### Memo: biaxial strain in the (001) plane needed to reach a target in-plane stress for Ti2Pd (I4/mmm)

Target: an in-plane stress of 1.1 GPa for Ti2Pd (I4/mmm), within 0.2 GPa. The setting varied is biaxial strain in the (001) plane, and the in-plane stress is calculated with revPBE using VASP 6.6.1. Only the following settings can be checked: -1.5, -0.75, +0.75 and +1.5 %.

The first run, at -1.5 %, gives -1.9 GPa. At this stage the value is too low. Given that more stretching needs more tensile stress, +0.75 % is the setting to try. It returns 1.2 GPa. The result meets the target (1.1 GPa) within tolerance. Search complete.